We search 9 crystals that contain rhenium for a formation energy of 0.182 eV/atom, within 0.030 eV/atom. Each candidate is calculated in turn with rev-vdW-DF2 in VASP.

Earlier calculations provide the mean nearest-neighbour distance for all candidates. They are listed here.

```
candidate	mean nearest-neighbour distance (Å)
Re2Mo2SeS7 (P3m1)	2.42
AgAuReCl6 (R3)	2.40
ReWTe2Se2 (P3m1)	2.60
Re4TeSe4S3 (Pm)	2.46
TiReS4 (P-6m2)	2.41
TaReS4 (P-6m2)	2.43
TaReSe2S2 (P3m1)	2.48
Re3WTe5Se3 (P3m1)	2.64
Re4Te7S (P3m1)	2.66
```

The choice is guided by earlier results for crystals that contain rhenium. In these, the formation energy is mostly higher where the mean nearest-neighbour distance is larger.

The first candidate is Re4TeSe4S3. Its formation energy comes out at -0.247 eV/atom. To bring the value up, a crystal with a larger mean nearest-neighbour distance is chosen. This is ReWTe2Se2 (2.60 Å), which gives -0.089 eV/atom. Too low. Next is Re4Te7S, whose mean nearest-neighbour distance is larger at 2.66 Å. The result is 0.166 eV/atom. This crystal matches the target. No further candidates are needed.